**Selecting among crystals of space group Pnma by mean nearest-neighbour distance**

Target: a mean nearest-neighbour distance of 2.48 Å, within 0.03 Å. Candidates: 13 crystals of space group Pnma. Method: SevenNet-l3i5 in SevenNet 0.13.0, one crystal per run. The mean atomic mass is already known for every candidate and is listed below.

<table>
<tr><th>candidate</th><th>mean atomic mass (u)</th></tr>
<tr><td>BaSO3</td><td>43</td></tr>
<tr><td>TeO3</td><td>44</td></tr>
<tr><td>Na2Te</td><td>58</td></tr>
<tr><td>HfNbP</td><td>101</td></tr>
<tr><td>HfSi</td><td>103</td></tr>
<tr><td>RuAs</td><td>88</td></tr>
<tr><td>CoB</td><td>35</td></tr>
<tr><td>NbCrP</td><td>59</td></tr>
<tr><td>SrHfO3</td><td>63</td></tr>
<tr><td>GdLuO3</td><td>76</td></tr>
<tr><td>LaScO3</td><td>46</td></tr>
<tr><td>ZrSi</td><td>60</td></tr>
<tr><td>TiSi</td><td>38</td></tr>
</table>

Earlier results for crystals of space group Pnma show that those with a higher mean atomic mass mostly have a larger mean nearest-neighbour distance. We use this to guide the choice of the next candidate.

First up is LaScO3, with a calculated mean nearest-neighbour distance of 2.17 Å. The result falls short, so we pick SrHfO3, with a higher mean atomic mass of 63 u. Its result is 2.18 Å. To bring the value up toward the target, we try a higher mean atomic mass. RuAs, at 88 u, gives 2.48 Å. That result is within the tolerance, so this crystal is the one sought.